The aim is a minimum direct gap of 1.36 eV for GaInS3 (Cmc2_1), within 0.02 eV. The biaxial strain in the (010) plane required is searched for with LDA in GPAW. Structures relaxed previously with r2SCAN+D3(BJ) were used for these calculations. No settings other than -1.5, -0.75, 0, +0.75 and +1.5 % were considered in the runs.

The search is started at 0 %, which gives 1.65 eV. As the result is too high and its dependence on the setting is not yet known, -0.75 % is tried as a second point. It yields 1.77 eV. The target is estimated at about +1.81 % by a straight line through the last two points. A run at +1.5 %, the nearest available setting, gives 1.37 eV. This is within the tolerance, and the search is ended.

For reference, the runs are collected below in chronological order.

| strain (%) | minimum direct gap (eV) |
|---|---|
| 0 | 1.65 |
| -0.75 | 1.77 |
| 1.5 | 1.37 |